### Searching crystals that contain oxygen for a target band gap

Which of 12 crystals that contain oxygen has a band gap of 2.53 eV, within 0.20 eV? Candidates were calculated one after another with PBEsol in CP2K.

As a starting point, the following table gives the formation energy of each candidate from earlier calculations.

```json
[
  {"candidate": "Al2SiO5", "structure": "Cmcm", "formation energy (eV/atom)": -2.9013},
  {"candidate": "SrCaFePbO6", "structure": "F-43m", "formation energy (eV/atom)": -1.7731},
  {"candidate": "Hf3Ti2O10", "structure": "I4/mmm", "formation energy (eV/atom)": -3.3367},
  {"candidate": "Ru3WO8", "structure": "Cmmm", "formation energy (eV/atom)": -1.4030},
  {"candidate": "KNaTaNbO6", "structure": "F-43m", "formation energy (eV/atom)": -2.6787},
  {"candidate": "Hf2SiGeO8", "structure": "P2/m", "formation energy (eV/atom)": -2.8270},
  {"candidate": "Hf3SiO8", "structure": "Immm", "formation energy (eV/atom)": -3.3434},
  {"candidate": "MnBiO4", "structure": "Cmcm", "formation energy (eV/atom)": -1.3261},
  {"candidate": "ScAlO3", "structure": "Pnma", "formation energy (eV/atom)": -3.3791},
  {"candidate": "ZrHfO4", "structure": "Cmmm", "formation energy (eV/atom)": -3.5552},
  {"candidate": "Y3MgO", "structure": "Pm-3m", "formation energy (eV/atom)": -1.2729},
  {"candidate": "ScAlGa2O6", "structure": "Cm", "formation energy (eV/atom)": -2.5558}
]
```

Earlier results for crystals that contain oxygen show that those with a higher formation energy mostly have a smaller band gap, and this trend guided the choice of candidates.

For Hf2SiGeO8, the first candidate, the calculated band gap is 1.68 eV.

Next, Hf3Ti2O10 was chosen for its lower formation energy of -3.3367 eV/atom, since the previous value was too low. It yields 1.42 eV.

For Hf3Ti2O10, the value departs from the target despite the rule of thumb, showing that the formation energy is not all that matters. We proceeded with the search. Being too low, the value calls for a lower formation energy. For ZrHfO4, with -3.5552 eV/atom, the result is 3.56 eV.

Assuming a linear relation between the last two points, the target corresponds to a formation energy of roughly -3.4500 eV/atom. Among the candidates left, ScAlO3 is closest at -3.3791 eV/atom, and it yields 4.66 eV.

Moving away from the target, the result of ScAlO3 shows that the formation energy is not the only relevant factor. We continued with further candidates. Being too high, the value calls for a higher formation energy. For Hf3SiO8, with -3.3434 eV/atom, the result is 2.65 eV.

No other candidates were needed, because this crystal meets the target of 2.53 eV within the tolerance.